Adjusting the strain along [001] under uniaxial stress to reach a set mean nearest-neighbour distance in BaF2 (fluorite)

Using PBEsol in GPAW, we determined the strain along [001] under uniaxial stress required for the mean nearest-neighbour distance of BaF2 (fluorite) to equal 2.6768 Å within 0.0008 Å. Runs are available at -2.4, -1.2, 0, +1.2 and +2.4 % and at no other settings.

At 0 %, the initial run gave a value of 2.6689 Å. It is known that stretching a crystal usually moves its atoms apart. With the current value too low, the search moved to +1.2 %, where the result was 2.6728 Å. A straight line through the last two points reaches the target at about +2.4 %. The nearest available setting is +2.4 %, which gave 2.6771 Å. With this value inside the tolerance, the search was concluded.

The runs set out above are listed again below, in the order in which they were completed.

| strain (%) | mean nearest-neighbour distance (Å) |
|---|---|
| 0 | 2.6689 |
| 1.2 | 2.6728 |
| 2.4 | 2.6771 |